Candidates: 11 crystals that contain cadmium. Target minimum direct gap: 1.5 eV, within 0.1 eV. Method: PBEsol in GPAW 26.7.0, one candidate at a time. Structure relaxation used a different method: PBE.

The table below gives the known mean atomic mass of each candidate.

| candidate | mean atomic mass (u) |
|---|---|
| CdPbTe2 (Pmn2_1) | 143.70 |
| Mg2Cd3Te4Se (Cm) | 97.52 |
| Sc2CdO4 (spinel) | 38.05 |
| Cd2SiSnN4 (Pc) | 53.46 |
| HfCdSb2 (P3m1) | 133.61 |
| CdPbS2 (R3m) | 95.93 |
| Cd2SeS (Pmn2_1) | 83.96 |
| MgZnCd2Se4 (I-4) | 78.80 |
| ZrCdB2O6 (R-3) | 32.12 |
| Cd5HgTe6 (P3m1) | 127.35 |
| ZnCdSeS (P3m1) | 72.21 |

For crystals that contain cadmium, mean atomic mass and minimum direct gap tend to move in opposite directions. Earlier results show a higher mean atomic mass mostly paired with a smaller minimum direct gap. This steers the choice.

The first candidate is Cd5HgTe6. Its minimum direct gap comes out at 0.2 eV. This undershoots. The search turns to Cd2SeS, whose mean atomic mass is lower at 83.96 u. The result is 0.5 eV. The result is too low. Next is Cd2SiSnN4, with a lower mean atomic mass (53.46 u). It gives 0.6 eV. That is too low. The next candidate has a lower mean atomic mass: ZrCdB2O6, at 32.12 u. It gives 4.2 eV. A straight line through the last two results puts the target at a mean atomic mass of about 48.12 u. Of the remaining candidates, Sc2CdO4 comes nearest, at 38.05 u. It gives 2.7 eV. The search is complete, with five runs made in total. It did not find the wanted crystal. Its mean atomic mass should be between 38.05 u and 53.46 u, judging by the results and the search rule. The untried candidates all lie outside that range. Cd2SiSnN4's result of 0.6 eV was the closest.